Setting the shortest interatomic distance of HfO2 (fluorite) by adjusting the uniaxial strain along z

This section determines the uniaxial strain along z for which HfO2 (fluorite) attains a shortest interatomic distance of 2.175 Å, to within 0.001 Å, using LDA calculations in the unnamed code. It should be kept in mind that the runs are restricted to the settings -0.5, 0, +1 and +1.5 %.

Starting at 0 %, the calculation returns 2.165 Å. Stretching a crystal usually moves its atoms apart, as is known from physics. With the current value too low, this fixes the side on which the next setting lies, and +1 % was therefore run. Its result was 2.173 Å. This moved towards the target without reaching it. Continuing in the same direction, a run at +1.5 % gives 2.176 Å. With this result the target of 2.175 Å is met within the tolerance, and the search ends. Between the runs, an interpolation places the exact value of 2.175 Å at about +1.333 %.